### Determination of the biaxial strain in the (001) plane that sets the volume per atom of BaAl4 (I4/mmm)

The task is to find the biaxial strain in the (001) plane at which the volume per atom of BaAl4 (I4/mmm) reaches 23.571 Å³, within 0.060 Å³. This is determined by calculations with LDA in GPAW. Permitted settings for the runs: 0, +1.5, +3 and +4.5 %.

At 0 %, the calculated value is 22.407 Å³. Given that the present value is too low and that stretching a crystal usually gives it more volume, the appropriate next setting is +1.5 %. It gives 22.861 Å³. A straight line through the last two points meets the target at about +3.8 %, so the next run is at +4.5 %, the nearest available setting. It gives 23.554 Å³. The deviation from the target is within the tolerance, which ends the search.

The table below gives the complete sequence of runs.

| strain (%) | volume per atom (Å³) |
|---|---|
| 0 | 22.407 |
| 1.5 | 22.861 |
| 4.5 | 23.554 |